# A target gap between filled and empty levels among point defects in crystals that contain zirconium

The workflow calculates the gap between filled and empty levels of 11 point defects in crystals that contain zirconium, one at a time. It stops when a result lies within 0.20 eV of 2.76 eV. The calculations use HSE06 in the unnamed plane-wave code. Earlier calculations give the distance to the site's neighbours for every candidate. They are listed below.

| candidate | crystal structure | defect | mean distance to neighbours (Å) |
|---|---|---|---|
| ZrZnN2 | P3m1 | P-doped, cell of 36 atoms | 2.471 |
| ScZrAgS4 | Imma | Cl-doped, cell of 28 atoms | 2.767 |
| Zr2Te3Se | – | Hf-doped, sheet, cell of 36 atoms | 2.882 |
| ZrSiO4 | I4_1/a | Ge-doped, cell of 48 atoms | 1.750 |
| ScZrAgSe4 | Imma | Lu-doped, cell of 28 atoms | 2.806 |
| Ba2ZrO4 | I4/mmm | S-doped, cell of 35 atoms | 2.478 |
| BaZrO3 | I4/mcm | Bi-doped, cell of 40 atoms | 2.190 |
| SrZrO3 | Pnma | S-doped, cell of 40 atoms | 2.420 |
| ZrO2 | P2_1/c | Ru-doped, cell of 24 atoms | 2.142 |
| Zr3TiO8 | P-43m | Bi-doped, cell of 48 atoms | 2.086 |
| LiZrAlPd | F-43m | Na-doped, cell of 32 atoms | 2.802 |

Earlier results for point defects in crystals that contain zirconium show that those with a larger distance to the site's neighbours mostly have a smaller gap between filled and empty levels. This guides the choice of candidates. The first candidate is Lu-doped ScZrAgSe4. Its gap between filled and empty levels comes out as 0.99 eV. Since the value is too low, the next crystal needs a smaller distance to the site's neighbours. P-doped ZrZnN2 has a distance to the site's neighbours of 2.471 Å. Its calculated value is 2.77 eV. This is the crystal the search was looking for. It was found after two runs.